## Finding the share of Ga replaced by Al that gives GaAs (zinc blende) a target band gap

Goal: a band gap of 1.58 eV (tolerance 0.02 eV) for GaAs (zinc blende), by adjusting the share of Ga replaced by Al. Method: mBEEF in VASP 6.6.1. The available settings are limited to 0, 25, 50, 75 and 100 %, and I have no runs at any other value.

I started at 50 % and obtained 1.54 eV. With the value too low and only one run done, I chose 0 % as a probe. It gave 1.00 eV. I reversed the direction after that step and ran 100 %. The result was 2.03 eV. The target lies between the results at 50 % and 100 %, so I ran 75 % next. It gave 1.59 eV. The result lies within the tolerance of the target, so no further runs are needed. By interpolation between the runs, the value would equal 1.58 eV at about 70.0 %.